Using VASP with r2SCAN, candidates among 13 crystals that contain hafnium are calculated one by one until one has a band gap of 5.347 eV, within 0.200 eV.

From previous calculations, the mean nearest-neighbour distance of each candidate is listed below.

| candidate | structure | mean nearest-neighbour distance (Å) |
|---|---|---|
| HfTiCN | I-4m2 | 2.204 |
| MgHf | R-3m | 3.054 |
| HfAl2WN4 | P3m1 | 2.082 |
| HfSi2GeO8 | P3 | 1.650 |
| ZrHfAl4O10 | Amm2 | 1.879 |
| Sc2Hf2InN5 | R-3m | 2.260 |
| LiHfTiBiO6 | F-43m | 2.113 |
| ZrHfSiGeO8 | P-1 | 1.868 |
| HfTi2NiSi4 | Pm | 2.412 |
| Ba2ZrHfO6 | Fm-3m | 2.258 |
| HfGaAu | half-Heusler | 2.690 |
| HfTiMo2Si4 | Pmm2 | 2.570 |
| Hf3TiCN3 | P4mm | 2.181 |

Among crystals that contain hafnium, a larger mean nearest-neighbour distance mostly goes with a smaller band gap, according to earlier results. The choice follows this.

Beginning with HfGaAu gives 0.709 eV. To bring the value up, ZrHfSiGeO8 is chosen (mean nearest-neighbour distance 1.868 Å, smaller). Result: 2.051 eV. The result is below target. Next comes HfSi2GeO8, whose mean nearest-neighbour distance is smaller at 1.650 Å, and it gives 5.224 eV. This is the crystal that was looked for, so the search stops here.